This search looks for the biaxial strain in the (001) plane giving Nb2InCoS2 (Pm) a mean nearest-neighbour distance of 2.375 Å, with a tolerance of 0.002 Å. Each run is a PBE calculation in VASP. Runs can only be done at -1.5, 0, +1.5 and +3 %. Nothing in between is available.

Starting at 0 %, the result is 2.349 Å. Because stretching a crystal usually moves its atoms apart, and the current value is too low, +1.5 % is the setting to try next. It gives 2.359 Å. On a straight line through the last two results, the target would lie at about +3.9 %. The nearest setting to hand is +3 %. It gives 2.376 Å. Inside the tolerance, so no further runs are needed. Three runs in all.